Selection by effective electron mass within crystals that contain tantalum

The aim of this search is to find which of 12 crystals that contain tantalum has an effective electron mass of 0.458 mₑ, within 0.050 mₑ. The effective electron mass is calculated for one candidate at a time with PBEsol in VASP. Earlier calculations provide the band gap for every candidate, as set out in the following table.

```
candidate          band gap (eV)
TaN (I4_1md)               0.542
Ta2BiPSe4O4 (Cm)           1.448
TaSb2PO10 (Amm2)           1.143
Ba2YTaO6 (P4/mmm)          2.425
LiTa2HO6 (R3)              3.495
K3TaO8 (I-42m)             3.159
ScTaPb2O6 (C2/m)           2.248
LaScTa2O8 (I-4)            3.777
Ta2AsPO10 (C2)             3.642
Li2TaNbO6 (C2)             3.764
TaBi2AsO8 (P2/c)           3.246
Li16Ta2P8O (R-3)           1.778
```

Among crystals that contain tantalum, earlier results indicate that a larger band gap mostly goes with a larger effective electron mass. The selection of candidates is guided accordingly.

The first candidate is K3TaO8, whose effective electron mass comes out as 1.503 mₑ.

The result lies above the target. Accordingly, Li16Ta2P8O was selected, whose band gap of 1.778 eV is smaller. Its calculation yielded 0.537 mₑ.

A straight line through the last two results places the target at a band gap of about 1.665 eV. Of the remaining candidates, Ta2BiPSe4O4 comes nearest, at 1.448 eV, and it gave 0.543 mₑ.

For Ta2BiPSe4O4, the rule of thumb did not hold: the result moved away from the target. Evidently more than the band gap is involved, and the search proceeds. Since the value exceeds the target, the next candidate was chosen with a smaller band gap. This is TaSb2PO10, at 1.143 eV, and the result was 0.482 mₑ.

This crystal is therefore the one sought, and the search is concluded after four runs.